**A search of films that contain iron for a given net spin moment per atom**

Out of 14 films that contain iron, I looked for one with a net spin moment per atom of 1.80 μB, within 0.06 μB. Each candidate was calculated in turn using PBEsol in VASP. Earlier calculations give the density of states near the Fermi level for every candidate, as shown in the following table.

```
candidate,crystal structure,film,DOS within 0.2 eV of the Fermi level (states/eV per atom)
AlFe(110),CsCl type,4.0 Å,1.0
Fe3Co2Ni5(110),–,"9 Å, Co at the surface",1.0
SrFe2As2(101),I4/mmm,11.1 Å,0.7
Fe3Co(110),P4/mmm,5.9 Å,0.9
GaFe2N(100),P2_1,12.2 Å,0.7
Fe2As(100),P4/nmm,8.9 Å,1.0
FeCoNi2(110),Pmmm,8.0 Å,0.9
MnFe2Co2(001),C2/m,13.3 Å,1.1
GaFe3(110),–,"8 Å, Fe at the surface",1.0
Al5Fe2Ni7(110),–,"14 Å, Fe at the surface",0.7
Fe2CoNi2(110),I4mm,5.2 Å,1.1
Fe2Ni3Ru(110),–,"10 Å, Ru at the surface",1.2
Fe2Co4Pd3(001),–,"12 Å, Fe at the surface",1.2
FeCo8(100),I4/mmm,3.7 Å,1.6
```

Earlier results for films that contain iron show that those with a higher density of states near the Fermi level mostly have a larger net spin moment per atom, and this was used to guide the choice of candidates. First, SrFe2As2(101) was calculated, and the result is 0.34 μB. Since the result is too low, I moved to Fe2Co4Pd3(001), whose density of states near the Fermi level is higher at 1.2 states/eV per atom, and this gives 1.55 μB. The result falls short of the target, so FeCo8(100) was chosen for its higher density of states near the Fermi level (1.6 states/eV per atom). It gives 1.84 μB. The result is within the tolerance of the target, which means this is the crystal being looked for. The search took three runs.